Among 16 crystals that contain phosphorus, a crystal with a formation energy of -2.049 eV/atom, within 0.080 eV/atom, is sought. Candidates are calculated one after the other with MACE-MPA-0+D3(BJ) in MACE. The volume per atom of each candidate, as known from earlier calculations, is listed in the following table.

```
candidate        structure  volume per atom (Å³)
Mg3ZnSi4P8              P1                  20.1
B2PN                 P-6m2                  11.6
LiInP2O6                C2                  12.4
MnZnPCl                R3m                  22.0
In4SbAs2P             P3m1                  29.4
In8AsP7                 Cm                  26.2
Cd2P3I                C2/c                  23.6
In3AsPN                 Cm                  22.4
AlInP2               F-43m                  22.9
LaPO4             I4_1/amd                  13.7
Al2GaIn2P5              Pm                  22.4
BP             zinc blende                  11.3
Al5InP6               P3m1                  21.1
AgBiPI                 R3m                  26.1
Al2GaInP4            P-42m                  21.6
AlGa2In3As3P3         P31c                  24.3
```

In choosing candidates, use is made of earlier results for crystals that contain phosphorus, in which a higher formation energy was mostly found where the volume per atom was larger. A first calculation was made for In8AsP7, giving -0.178 eV/atom. That is too high, so the next candidate should have a smaller volume per atom: LiInP2O6, with a volume per atom of 12.4 Å³. It gives -2.011 eV/atom. The result matches the target, -2.049 eV/atom, and this crystal is accepted. The search is completed after two runs.